### Finding the biaxial strain in its plane that gives MgSnO2 (single layer) a target electron affinity

The aim is to find the biaxial strain in its plane at which MgSnO2 (single layer) has an electron affinity of 2.86 eV (tolerance 0.01 eV). Calculations were run with PBEsol in Quantum ESPRESSO. All structures were relaxed with r2SCAN in an earlier step, and were not relaxed again for these calculations. The available settings are limited to -2, -1, 0, +1 and +2 %.

Starting at 0 %, the value obtained is 2.97 eV. Too high so far. To establish the direction, a second point is taken at +1 %, which yields 2.91 eV. On a straight-line estimate the target falls at about +1.8 %, so the next run is at the nearest setting, +2 %. It gives 2.86 eV. The result falls within the tolerance, which completes the search.